**Crystals of space group R3m: finding a crystal by its elastic constant C11**

We have 12 crystals of space group R3m. We want one whose elastic constant C11 is 257 GPa, give or take 5 GPa. Candidates are calculated one by one with EAM in LAMMPS.

We start from known values. Earlier calculations give the mean nearest-neighbour distance listed here for each candidate.

| candidate | mean nearest-neighbour distance (Å) |
|---|---|
| Al2CuAg | 2.738 |
| AlNiCu3 | 2.548 |
| CoNi2Pd | 2.513 |
| Co3Ni3Pt | 2.495 |
| Fe2CoNi2 | 2.507 |
| CoNi3Pd4 | 2.600 |
| Al2Cu4Pt | 2.602 |
| Fe3Ni3Pt | 2.509 |
| TiAl2Cu | 2.744 |
| Co2Cu2Ag | 2.552 |
| Fe2CoPd | 2.548 |
| Al2Cu2Ag | 2.722 |

For crystals of space group R3m, earlier results link mean nearest-neighbour distance and elastic constant C11. Where the mean nearest-neighbour distance is larger, the elastic constant C11 is mostly lower. That steers the search.

The first candidate is Co3Ni3Pt. Its elastic constant C11 comes out at 286 GPa.

A larger mean nearest-neighbour distance should bring the value down. So we try AlNiCu3, at 2.548 Å. The result is 136 GPa.

Drawing a straight line through the last two results suggests a mean nearest-neighbour distance of about 2.505 Å. Next is Fe2CoNi2, which comes nearest with 2.507 Å. It returns 271 GPa.

A straight line through the last two results puts the target at a mean nearest-neighbour distance of about 2.511 Å. Of the candidates left, CoNi2Pd comes nearest, at 2.513 Å, and it gave 260 GPa.

The search ends here. This crystal is the one.